Target mean nearest-neighbour distance for Al2Ga3InN6 (Cm): search over share of N replaced by As

The aim is to find the share of N replaced by As at which the mean nearest-neighbour distance of Al2Ga3InN6 (Cm) reaches 2.166 Å, within 0.030 Å. This is determined by calculations with SevenNet-0 in SevenNet 0.13.0. Runs can be performed at 0, 33.3, 66.7, 83.3 and 100 %, and at no other setting.

At 100 %, the first run yields 2.494 Å. The first run used the extreme setting at one end of the available range, and its value was already too high. Only settings on one side of it could therefore bring the value down, and the next run used 83.3 %, which gave 2.334 Å. From a straight line through the two latest runs, the target lies at about 66 %. The nearest setting available is 66.7 %. It gives 2.165 Å. This is within the tolerance, and the search was stopped after three runs.